The question is at which share of Ga replaced by Sn the lattice parameter b of AlGa5Sb5As (Cm) reaches 4.33 Å, within 0.01 Å. Calculations with PBE in VASP 6.6.1 answer it. Runs are available only at 0, 6.67, 10 and 20 %.

The first setting is 10 %. It gives 4.41 Å. The result is too high. To learn the direction, a second run is made at 20 %. It gives 4.43 Å. The step went the wrong way, so the search turns back. The run at 0 % gives 4.34 Å. This meets the target. At 0 %, the value is 4.34 Å.